# Matching a prescribed minimum direct gap within a set of crystals that contain magnesium

To find which of 12 crystals that contain magnesium reaches a minimum direct gap of 1.292 eV within 0.200 eV, the candidates are calculated one by one with G0W0@PBE in ABINIT. The crystal structures had been relaxed beforehand with LDA. Each candidate's mean atomic mass is known in advance, as the following table shows.

```
candidate     structure  mean atomic mass (u)
MgH2             rutile                     9
MgZnO2           P4/mmm                    30
Mg2TeS             P3m1                    52
MgTe        zinc blende                    76
LiMgBi     half-Heusler                    80
MgZnO2            P-4m2                    30
MgZrO3             P4mm                    33
KMgSb            P4/nmm                    62
MgBe2N2           P-3m1                    14
MgTiO3             P4mm                    24
MgZnF4             Cmmm                    28
Mg3SeS2           P-3m1                    36
```

As earlier results for crystals that contain magnesium show, those with a higher mean atomic mass tend to have a smaller minimum direct gap, which serves as a guide in choosing candidates. Starting with MgBe2N2, the calculation gives 7.052 eV. Too high a result points to a higher mean atomic mass, and MgTe, at 76 u, is calculated next, yielding 3.852 eV. Next comes LiMgBi, chosen for its higher mean atomic mass of 80 u because the last result was too high, and it yields 1.412 eV. After three runs, LiMgBi is found to meet the target of 1.292 eV with 1.412 eV.